Which of the point defects in crystals that contain antimony reaches a wanted change in volume per atom

Here I try to find, out of 9 point defects in crystals that contain antimony, one whose change in volume per atom is -1.13 % within 0.08 %. Each candidate is calculated separately with PBEsol in the unnamed plane-wave code.

I list below the distance to the site's neighbours of each candidate, as known from earlier calculations.

| candidate | crystal structure | defect | mean distance to neighbours (Å) |
|---|---|---|---|
| Ga6Sb3As2P | Cm | Si-doped, cell of 24 atoms | 2.397 |
| Na2BiSbO4 | C2 | F-doped, cell of 32 atoms | 2.348 |
| AlSb | zinc blende | Pb-doped, cell of 54 atoms | 2.914 |
| EuZn2Sb2 | P-3m1 | In-doped, −2% biaxial strain in the (0001) plane, cell of 30 atoms | 2.820 |
| InSb | zinc blende | Mo-doped, cell of 32 atoms | 2.619 |
| CdSbO3 | R3 | In-doped, cell of 40 atoms | 2.181 |
| AlGaInSb3 | Cm | Se-doped, cell of 36 atoms | 2.686 |
| GaInSb2 | R3m | Ge-doped, cell of 32 atoms | 2.706 |
| ZnSnSb2 | I-42d | Al-doped, cell of 40 atoms | 2.673 |

My choice was guided by earlier results for point defects in crystals that contain antimony. In these, a larger distance to the site's neighbours mostly comes with a larger change in volume per atom.

1. Ge-doped GaInSb2 comes first, and its change in volume per atom is -0.47 %.
2. The result is too high. I move to a smaller distance to the site's neighbours and try Mo-doped InSb (2.619 Å), which gives -1.11 %.

This is the crystal I was looking for.